The question here is at which biaxial strain in the (111) plane the density of BP (zinc blende) reaches 2.99 g/cm³, within 0.02 g/cm³. We answer it with PBE calculations in CP2K. The list of possible settings is short: -4.5, -3, -1.5 and 0 %. Nothing outside that list can be run.

Starting at 0 %, we get 2.96 g/cm³.
The value so far is too low. We know that stretching a crystal usually lowers its density, so the next setting should be on the side this points to. That is -3 %, and it gives 3.13 g/cm³.
The runs at -3 % and 0 % bracket the target. At -1.5 %, between them, we get 3.04 g/cm³.
The target lies between the results for -1.5 % and 0 %, which are neighbouring settings, but neither result is within the tolerance. The closest is 0 %, with 2.96 g/cm³. A straight line between the two results reaches 2.99 g/cm³ at about -0.6 %.